# Finding the biaxial strain in the (001) plane at which CrFeB8 (P2/m) reaches a target density

This section seeks the biaxial strain in the (001) plane that brings the density of CrFeB8 (P2/m) to 4.584 g/cm³, within 0.020 g/cm³. The calculations are done with MACE-MPA-0 in MACE. Only the settings -2.4, -1.2, 0, +1.2 and +2.4 % were available for the runs.

A first run is made at −1.2 % and gives 4.507 g/cm³. It is known that stretching a crystal usually lowers its density. With the present value too low, the next run therefore uses −2.4 %, which yields 4.590 g/cm³. The tolerance is satisfied at this point, which concludes the search.